Finding a target formation energy among crystals that contain manganese

Among 14 crystals that contain manganese, the question is which has a formation energy of -2.1152 eV/atom, within 0.0900 eV/atom. To answer it, candidates are calculated in turn with r2SCAN+rVV10 in VASP. The table below lists each candidate with its mean atomic mass, which is known in advance.

| candidate | structure | mean atomic mass (u) |
|---|---|---|
| MnPd3 | Cu3Au type | 94 |
| MnFe3 | Cu3Au type | 56 |
| Mn3Pb | Cu3Au type | 93 |
| Mn3MoO6 | R-3 | 36 |
| MnPt3 | Cu3Au type | 160 |
| Mn3Sn | Cu3Au type | 71 |
| MnSb2F12 | P-1 | 35 |
| Mn2P2Se3S3 | R3 | 50 |
| MnTe2 | P6_3mc | 103 |
| MnPS3 | C2/m | 36 |
| MnCo3 | Cu3Au type | 58 |
| Li2MnSnS4 | Pc | 39 |
| Mn3Si | Cu3Au type | 48 |
| MnNi3 | Cu3Au type | 58 |

For crystals that contain manganese, previous results suggest a simple guide: where the mean atomic mass is higher, the formation energy is mostly higher as well. The candidates are picked with this in mind.

We begin with MnFe3. Its formation energy comes out as 0.1277 eV/atom.

Since the result lies above the target, we turn to a crystal with a lower mean atomic mass. This is MnSb2F12, at 35 u, and it gives -2.6318 eV/atom.

A straight line through the last two results puts the target at a mean atomic mass of about 39 u. Of the candidates left, Li2MnSnS4 comes nearest (39 u), and it gives -1.1305 eV/atom.

Because this is too high, we try Mn3MoO6, which has a lower mean atomic mass (36 u), and obtain -2.1071 eV/atom.

This is close enough to -2.1152 eV/atom, so this crystal is the answer to the search.